**Cd3Hg3Te5S (Pmmm): the pressure for a given lattice parameter a**

This search looks for the pressure that gives Cd3Hg3Te5S (Pmmm) a lattice parameter a of 4.1595 Å ± 0.0060 Å. The runs are made with PBE in the unnamed code. Runs are possible only at 0, 1.5, 3 and 6 GPa.

The search starts at 6 GPa. The result is 4.0912 Å. So far the value is too low. It is known that pressure usually shortens the lattice parameters. This points to 3 GPa as the next setting. The result is 4.1442 Å.

The linear estimate from the last two runs is about 2.1 GPa. The next run uses the nearest available setting, 1.5 GPa, and gives 4.1754 Å. The results for 1.5 GPa and 3 GPa lie on either side of 4.1595 Å. These are neighbouring settings. Neither falls within the tolerance. The closer result comes from 3 GPa: 4.1442 Å. A straight line between them would reach 4.1595 Å near 2.3 GPa.